The runs below search 12 films with (11-20) faces for one whose surface energy is 1.219 J/m², allowing 0.100 J/m² either way. Each run covers one candidate and uses PBEsol in VASP.

Earlier calculations give the mean nearest-neighbour distance for every candidate, as shown in the following table.

```
candidate,crystal structure,film,mean nearest-neighbour distance (Å)
MgCdS2(11-20),R3m,6.1 Å,2.4144
InGaZnO4(11-20),R3m,5.0 Å,1.9359
TaNbC2(11-20),P-6m2,7.6 Å,2.1308
KScO2(11-20),R-3m,4.8 Å,2.2070
Al2TeC(11-20),R3m,7.3 Å,2.0897
Al2Ga2InP5(11-20),R3m,7.8 Å,2.3528
Zr2CN(11-20),R-3m,8.2 Å,2.2035
Cd4HgSe4S(11-20),R3m,8.6 Å,2.5587
La2SeO2(11-20),P-3m1,4.0 Å,2.3616
TiTaCN(11-20),R3m,6.1 Å,2.0501
BaAgBi(11-20),P6_3/mmc,7.4 Å,3.0037
CoRu(11-20),R-3m,3.9 Å,2.3899
```

Within films with (11-20) faces, previous results show an opposite trend between the two properties: as the mean nearest-neighbour distance increases, the surface energy mostly decreases. The next candidate is chosen with this in mind.

La2SeO2(11-20) is calculated first, with a result of 0.788 J/m². That is below the target. The next candidate therefore has a smaller mean nearest-neighbour distance: KScO2(11-20), at 2.2070 Å, which gives 1.245 J/m². This crystal fits the search, and no further candidates are needed.